Our goal is a maximum gap near the Fermi level of 1.135 eV, within 0.030 eV, among 8 point defects in crystals that contain selenium. We run GFN1-xTB in tblite 0.8.0 on one candidate at a time.

From earlier calculations we already know the change in volume per atom of every candidate. The values are collected here:

```
candidate  crystal structure                      defect  change in volume (%)
W3MoSe4S4              P-6m2  As-doped, cell of 36 atoms                −1.844
W3MoSe2S6                 Pm   P-doped, cell of 24 atoms                −1.808
WMo3Se4S4                 Cm                     16.7% V                −2.799
Mo2SeS3                   Cm                    12.5% Ta                −2.166
WSeS                    P3m1  Mo-doped, cell of 36 atoms                 0.251
WMoSe2S2               P-3m1  Ta-doped, cell of 36 atoms                −0.536
WMo2Se3S3                 Cm                     16.7% P                −1.809
WMo3TeSe7                 Cm  As-doped, cell of 24 atoms                −3.330
```

For point defects in crystals that contain selenium, earlier results suggest that the change in volume per atom and the maximum gap near the Fermi level rise together: a larger change in volume per atom mostly means a larger maximum gap near the Fermi level. The choice of candidate follows this rule.

Our first candidate, Mo2SeS3 with 12.5% Ta, gives a maximum gap near the Fermi level of 0.967 eV. That is too low, so we move to a crystal with a larger change in volume per atom: P-doped W3MoSe2S6, at −1.808 %. It gives 0.910 eV. The result for P-doped W3MoSe2S6 breaks the rule of thumb, a reminder that the change in volume per atom is not the only factor. The search continues. We are below the target. The next crystal, Ta-doped WMoSe2S2, has a larger change in volume per atom (−0.536 %) and gives 1.137 eV. With this result, the crystal we were after has been found.